So here's the problem: for La (hcp), what strain along [11-20] under uniaxial stress gives a transverse strain of 0.6 %, to within 0.1 %? We'll work it out with PBEsol calculations in VASP 6.6.1. Runs exist for -2.4, -1.2, +1.2 and +2.4 %. Those are the only settings we can pick from.

The first run, at +2.4 %, gives −0.5 %.

The value so far is too low. We know that a crystal that is stretched in one direction usually shrinks across it, so the next setting should lie on the side that corrects this. That points to +1.2 %, which gives −0.3 %.

That went the right way without reaching the target. Going further, to −2.4 %, gives 0.6 %.

That meets the target of 0.6 % within the tolerance. The search took three runs in total.

Here are all the runs described above, in the order they were made.

```
strain (%)  transverse strain (%)
2.4                          −0.5
1.2                          −0.3
−2.4                          0.6
```